This search covers 8 crystals that contain sulfur. The aim is an effective electron mass of 0.48 mₑ, with a tolerance of 0.01 mₑ, and the effective electron mass is computed with MGGAC in VASP 6.6.1 for one candidate at a time. We did not relax the structures with the same method. They had been relaxed with HSE06 before these calculations. Earlier calculations already give the minimum direct gap for every candidate. These values are collected here.

| candidate | structure | minimum direct gap (eV) |
|---|---|---|
| MgPb2SeS2 | I4/mmm | 1.714 |
| CdAg2GeSe2S2 | Fmm2 | 1.111 |
| Ag2HgGeSe2S2 | Fmm2 | 0.799 |
| MgSn2SeS2 | I4/mmm | 1.139 |
| ZnAg2GeSe2S2 | Fmm2 | 1.042 |
| LiAl2AgS4 | I-4 | 3.954 |
| CdAg2SiSe2S2 | C2 | 1.754 |
| Mg5HgSe2S4 | P3m1 | 2.273 |

Among crystals that contain sulfur, a larger minimum direct gap has mostly gone together with a larger effective electron mass in earlier results. That trend helps decide which candidate to try next.

A first run for Mg5HgSe2S4 yields 0.33 mₑ. The target lies higher, so we went to a crystal with a larger minimum direct gap: LiAl2AgS4, at 3.954 eV, which gives 0.48 mₑ. This crystal meets the target within the tolerance, so no further candidates were needed after two runs.